Lattice parameter b of Al2Ga2Sb3P (Amm2) as a function of pressure

The aim is to find the pressure at which the lattice parameter b of Al2Ga2Sb3P (Amm2) reaches 8.5202 Å, within 0.0040 Å. Calculations with PW91 in SIESTA 5.4.2 are used to answer this. Calculations are available only at 0, 0.5, 1 and 1.5 GPa, so the question can be answered only for these settings.

The first run, at 0 GPa, gives 8.5963 Å.

Given that pressure usually shortens the lattice parameters, and that the present value is too high, the setting 1 GPa follows. Its result is 8.5455 Å.

From a straight line through the latest two points, the target is expected at about 1.50 GPa. The next run therefore uses 1.5 GPa, the closest available setting, and yields 8.5220 Å.

That value is acceptable, and the search is complete.